# Finding the biaxial strain in the (001) plane at which Y2CdS4 (spinel) reaches a target volume per atom

Which biaxial strain in the (001) plane gives Y2CdS4 (spinel) a volume per atom of 24.79 Å³, allowing 0.01 Å³? The answer comes from calculations with PET-OMAD-S, run in UPET 0.3.1. Runs can only be done at -0.5, 0, +0.5 and +1 %. Nothing in between is available.

We start at 0 % and obtain 24.64 Å³. The value so far is too low. Since stretching a crystal usually gives it more volume, the next run moves to +1 %, which gives 24.79 Å³. The target of 24.79 Å³ is met within the tolerance, and the search finishes after two runs.